Using UPET with PET-OMat-S+D3(BJ), we calculate the substitution energy of 8 tungsten-doped crystals, one at a time, until one reaches 4.23 eV within 0.10 eV. We start from the change in volume per atom of the candidates, as found in earlier calculations.

| candidate | crystal structure | defect | change in volume (%) |
|---|---|---|---|
| GaSe | P-6m2 | W-doped, cell of 32 atoms | -0.118 |
| MoS2 | P6_3/mmc | W-doped, +1.5% biaxial strain in the (0001) plane, cell of 24 atoms | 0.077 |
| Zr4Ru2N | Fd-3m | W-doped, cell of 28 atoms | -0.943 |
| Mo4Se7S | P3m1 | W-doped, cell of 36 atoms | 0.063 |
| Mo4Se3S5 | P3m1 | W-doped, cell of 36 atoms | 0.102 |
| CdTe | zinc blende | W-doped, cell of 32 atoms | -0.632 |
| MoSe2 | P6_3/mmc | W-doped, cell of 24 atoms | 0.120 |
| Mo2SeS3 | C2/m | W-doped, cell of 24 atoms | 0.167 |

We are guided by a trend from earlier results for tungsten-doped crystals: a larger change in volume per atom mostly comes with a lower substitution energy.

W-doped GaSe comes first, and its substitution energy is 3.75 eV.

The value is too low, and W-doped CdTe, having a smaller change in volume per atom of -0.632 %, is therefore examined. It gives 4.20 eV.

This crystal is the one we were looking for, and the search ends here after two runs.